Finding a crystal with a set change in volume per atom among indium-doped crystals

Among 13 indium-doped crystals, we looked for a change in volume per atom of 2.04 % to within 0.10 %, calculating one candidate at a time with MACE-MPA-0 in MACE. The table below lists the distance to the site's neighbours of each candidate, taken from earlier calculations.

\begin{tabular}{lrrr}
\hline
candidate & crystal structure & defect & mean distance to neighbours (Å) \\
\hline
SrTiO3 & cubic perovskite & In-doped, cell of 40 atoms & 2.82 \\
NaCdP & P6\_3mc & In-doped, cell of 24 atoms & 2.68 \\
Cu2HgSiS4 & Pmn2\_1 & In-doped, cell of 32 atoms & 2.58 \\
Mg2Pt3O8 & R-3m & In-doped, cell of 26 atoms & 2.25 \\
Zn2Al3GaO8 & R-3m & In-doped, cell of 28 atoms & 2.06 \\
MgZn5O6 & R3 & In-doped, cell of 24 atoms & 2.11 \\
TiN & rock salt & In-doped, cell of 32 atoms & 2.20 \\
TaNbWSi6 & P2 & In-doped, cell of 36 atoms & 2.88 \\
MgZn5Se3S3 & P3m1 & In-doped, cell of 36 atoms & 2.59 \\
Si3Ge3N8 & R-3m & In-doped, cell of 28 atoms & 2.14 \\
Al3Ag & Cmmm & In-doped, cell of 32 atoms & 2.96 \\
GaN & wurtzite & In-doped, cell of 36 atoms & 2.13 \\
Mg2ZnCdO4 & Amm2 & In-doped, cell of 32 atoms & 2.12 \\
\hline
\end{tabular}

For indium-doped crystals, earlier results indicated that the change in volume per atom is mostly smaller where the distance to the site's neighbours is larger. The choice was guided by this. A first calculation for In-doped TaNbWSi6 gave 1.58 %. This was too low, so a crystal with a smaller distance to the site's neighbours came next: In-doped SrTiO3, whose distance to the site's neighbours is 2.82 Å. It gave −0.08 %. The result of In-doped SrTiO3 moved away from the target despite its distance to the site's neighbours, so the rule of thumb did not hold here. We continued. Since the result was too low, we chose In-doped Mg2Pt3O8, with a smaller distance to the site's neighbours (2.25 Å). Its result was 1.98 %. That matched the target of 2.04 %, and no further crystals were checked.